**Crystals of four elements: selection by minimum direct gap**

The aim is to find which of 14 crystals of four elements has a minimum direct gap of 0.50 eV, within 0.10 eV. The minimum direct gap is calculated with r2SCAN in GPAW, one candidate at a time.

Values of the volume per atom for the candidates are known from earlier calculations and are collected below.

\begin{tabular}{lr}
\hline
candidate & volume per atom (Å³) \\
\hline
Si2GeSnO8 (Immm) & 9.2 \\
Na2InAgF6 (Fm-3m) & 16.8 \\
RbIn2AgBr8 (P-1) & 31.6 \\
CdHgTeS (Pmm2) & 30.3 \\
AlInSbP (Pmm2) & 27.2 \\
HfSnPb2O6 (P4/mmm) & 13.8 \\
ZrBN2Cl (I-4m2) & 13.7 \\
Sr2MgWO6 (Fm-3m) & 12.4 \\
Zn2CdHg3Te6 (Cm) & 32.9 \\
SrHf2PbO6 (P4/mmm) & 14.1 \\
Al3InAsP3 (Pmm2) & 22.3 \\
ZnWPb2O6 (Fm-3m) & 12.8 \\
CdCu2GeTe4 (I-42m) & 28.5 \\
HfAl2PbO6 (P4/mmm) & 10.2 \\
\hline
\end{tabular}

Earlier results for crystals of four elements show that those with a larger volume per atom mostly have a smaller minimum direct gap. This guides the choice of candidates.

1. For the first candidate, ZrBN2Cl, the calculated minimum direct gap is 3.20 eV.
2. Since the result is above the target, a crystal with a larger volume per atom is chosen next. This is RbIn2AgBr8, whose volume per atom is 31.6 Å³, and its result is 1.28 eV.
3. This is too high, so the next candidate should have a larger volume per atom: Zn2CdHg3Te6, with 32.9 Å³. It gives 0.49 eV.

Since this result is within the tolerance of the target value, the search among the candidates is complete.